This section looks for a maximum zone-centre phonon frequency without LO shift of 380 cm⁻¹, to within 20 cm⁻¹, among 12 crystals of four elements. The maximum zone-centre phonon frequency without LO shift of each candidate is computed separately with SevenNet-l3i5 in SevenNet.

The bulk modulus of each candidate, known from earlier calculations, is listed below.

| candidate | structure | bulk modulus (GPa) |
|---|---|---|
| KSn2BiO6 | Amm2 | 114.33 |
| NiCu2PdSn4 | P-3m1 | 84.88 |
| LuGaIn2O6 | R3 | 163.79 |
| MgZn2Cd2Te5 | Imm2 | 37.71 |
| Ba2ZrTiO6 | Fm-3m | 156.30 |
| Al2Ga2InAs5 | Imm2 | 59.18 |
| CoCuSi2As2 | R3m | 133.28 |
| ZrTiMn2O6 | R3 | 147.50 |
| Co3NiSi3Ge | R3 | 204.39 |
| Cs2AgPBr6 | P4/mmm | 22.50 |
| Sr2NiCuAs2 | P-6m2 | 58.87 |
| MgHg4Te4Se | I-4 | 35.82 |

Among crystals of four elements, a higher bulk modulus has mostly gone with a higher maximum zone-centre phonon frequency without LO shift in earlier results, and the search uses this as a guide. The search begins with Cs2AgPBr6. Its maximum zone-centre phonon frequency without LO shift is 248 cm⁻¹. The result falls short of the target. The next candidate therefore has a higher bulk modulus: Al2Ga2InAs5 (59.18 GPa), which gives 342 cm⁻¹. Joining the last two results by a straight line gives about 74.01 GPa as the bulk modulus for the target. NiCu2PdSn4, with 84.88 GPa, is nearest among those left and gives 229 cm⁻¹. Against the rule of thumb, the value for NiCu2PdSn4 departs from the target. The bulk modulus is therefore only a partial guide, and the search continues. Being below the target, this calls for a higher bulk modulus. CoCuSi2As2, at 133.28 GPa, gives 376 cm⁻¹. This result lies within the tolerance, so this crystal is the one looked for.